Search over biaxial strain in the (001) plane for a target density of Si3Sn2 (Cm)

At which biaxial strain in the (001) plane does Si3Sn2 (Cm) reach a density of 4.20 g/cm³, within 0.01 g/cm³? This is determined by calculations with GFN1-xTB in tblite. The permitted settings are -2, -1, 0, +1 and +2 %. No other values can be requested.

The first run, at 0 %, gives 4.16 g/cm³. Value so far: too low. Physically, stretching a crystal usually lowers its density. The search therefore moves to −2 %, with the result 4.24 g/cm³. The last two runs, joined by a straight line, give an estimate of −1.0 %. At −1 %, the nearest setting available, the result is 4.20 g/cm³. This is within the tolerance, and the search ends.

The runs described above are listed below in the order in which they were made.

| strain (%) | density (g/cm³) |
|---|---|
| 0 | 4.16 |
| −2 | 4.24 |
| −1 | 4.20 |